At which strain along [110] under uniaxial stress does the transverse strain of MgSnTeSe (P4/mmm) come to 0.263 %, within 0.030 %? LDA calculations in CP2K were used to find out. Runs were possible only at -1.5, -0.75, +0.75 and +1.5 %.

At +0.75 %, the initial run yielded -0.157 %. The last result was too low. The next setting, -0.75 %, was chosen on the side indicated by the fact that a crystal that is stretched in one direction usually shrinks across it. It gave 0.140 %.

A straight-line estimate through the last two results gave roughly -1.37 %. Rounded to the nearest available setting, -1.5 %, this yielded 0.249 %. That value lay within the tolerance, and the search was closed.